The aim is to identify, among 11 crystals that contain germanium, a crystal with a band gap of 2.920 eV within 0.070 eV, calculating the band gap of one candidate after another with PBE0@PBE in GPAW 26.7.0. All structures were first relaxed with rev-vdW-DF2, and the properties were then calculated on those geometries.

For each candidate, the table gives the mean atomic mass, which is known in advance.

| candidate | mean atomic mass (u) |
|---|---|
| GeSn3O4 (Cm) | 61.59 |
| Ge3SnTe2Se2 (Pm) | 93.72 |
| Ge4Se3S (Pmm2) | 69.94 |
| GeSnBi4Te8 (C2/m) | 146.29 |
| WSi2GeO8 (I-42m) | 36.72 |
| Ge2SeS (Pmn2_1) | 64.07 |
| Ge6Sn2Se7S (Cm) | 78.63 |
| GePbSeS (Pm) | 97.72 |
| GeSiC2 (Pmm2) | 31.18 |
| GeSiC2 (P-6m2) | 31.18 |
| GePbS2 (Pmc2_1) | 85.99 |

Among crystals that contain germanium, a higher mean atomic mass has generally gone together with a smaller band gap in earlier results, which helps to decide which candidate to try.

The crystal Ge4Se3S comes first, and its band gap turns out to be 1.379 eV.

That is too low, so a crystal with a lower mean atomic mass is chosen next: GeSiC2 (Pmm2), whose mean atomic mass is 31.18 u. It gives 2.926 eV.

This meets the target of 2.920 eV within the tolerance, so this crystal is the match, after two runs.